# Minimum optical phonon frequency of crystals of space group Pmn2_1: search for a target value

Calculations with PET-OMat-S in UPET 0.3.1 determine the minimum optical phonon frequency of 14 crystals of space group Pmn2_1, one at a time, until one comes to 200 cm⁻¹, within 3 cm⁻¹.

The following values of bulk modulus come from earlier calculations on the candidates.

```
candidate   bulk modulus (GPa)
CoAuSi2                 144.85
ZrTaIr2Si2              223.41
TiAl2Cu                 111.15
Ti2NiIrGe2              167.92
BaCaH4                   31.99
ZrNiGe2                 102.09
ZrPdSi2                 143.53
MnCrSi2                 163.08
NiPtSiGe                146.57
PtIrSiGe                180.42
AuRuGe2                 126.50
NiPdB2                  200.67
CrCo2ReP2               235.32
MnCoB2                  274.82
```

Among crystals of space group Pmn2_1, a higher bulk modulus has mostly gone with a higher minimum optical phonon frequency in earlier results. The search uses this to pick the next candidate.

For CoAuSi2, the first candidate, the minimum optical phonon frequency comes out as 55 cm⁻¹. This is too low, so a crystal with a higher bulk modulus is next: MnCoB2, at 274.82 GPa. It gives 201 cm⁻¹. This crystal satisfies the target, and no further candidates are needed.